Which of 12 crystals that contain aluminium has an effective electron mass of 0.25 mₑ, within 0.02 mₑ? Calculations with LDA in VASP, one candidate at a time, can find out. Structural relaxation was done beforehand, with PBEsol. As a starting point, here is the band gap of each candidate from earlier calculations.

\begin{tabular}{lrr}
\hline
candidate & structure & band gap (eV) \\
\hline
Al5BP6 & Cm & 1.1 \\
Zn6AlGa2BN8 & P1 & 0.9 \\
AlInCdTe4 & I-4 & 1.1 \\
ScAl3B2N6 & Cm & 1.5 \\
AlGa4InP6 & R3 & 1.2 \\
AlInO3 & Cm & 2.0 \\
Al6GaP7 & R3m & 1.4 \\
La2AlGaO6 & I4/m & 3.5 \\
Y3AlO6 & R3 & 4.5 \\
Al3InAs3P & Pm & 1.0 \\
AlInO3 & R3c & 2.4 \\
AlIn2B3N6 & P31m & 2.0 \\
\hline
\end{tabular}

A useful pattern holds for crystals that contain aluminium in earlier results: a larger band gap mostly comes with a larger effective electron mass.

1. First up is ScAl3B2N6, with a result of 1.99 mₑ.
2. Too high, then. Next is Zn6AlGa2BN8, whose band gap of 0.9 eV is smaller, and it yields 0.26 mₑ.

This crystal fits, and the search ends here.